# Screening crystals of space group Pm that contain sulfur to match a target shear modulus

In this example we had 12 crystals of space group Pm that contain sulfur and wanted to find one with a shear modulus of 24.81 GPa, within 0.60 GPa. We calculated the shear modulus with Stillinger-Weber in LAMMPS, one candidate at a time. The volume per atom of each candidate was already known from earlier calculations. We listed these values in the table below.

| candidate | volume per atom (Å³) |
|---|---|
| Cd5TeSe3S | 28.3 |
| Zn5Cd2HgS8 | 21.6 |
| Cd6Te3Se2S | 30.2 |
| Cd3HgTe3S | 31.5 |
| Zn2Cd2Hg2Se3S3 | 24.6 |
| Zn3Cd3Te4SeS | 28.4 |
| Cd6TeSe3S2 | 27.7 |
| Cd2Hg6Te6SeS | 31.8 |
| Zn4TeSe2S | 23.6 |
| Zn8TeSe2S5 | 21.8 |
| Zn5Cd3S8 | 21.6 |
| Hg4Se3S | 27.3 |

We used a trend seen in earlier results for crystals of space group Pm that contain sulfur: those with a larger volume per atom mostly had a lower shear modulus. This guided which candidate we picked.

We started with Cd6TeSe3S2. Its shear modulus was 31.19 GPa. The last value was too high, so we looked for a larger volume per atom. With 31.5 Å³, Cd3HgTe3S fit, and it gave 20.75 GPa. We drew a straight line through the last two results. It reached the target at a volume per atom of about 30.0 Å³, so we took Cd6Te3Se2S, the closest remaining candidate at 30.2 Å³. It gave 25.05 GPa. We found our crystal: Cd6Te3Se2S, with 25.05 GPa. In total we made three runs.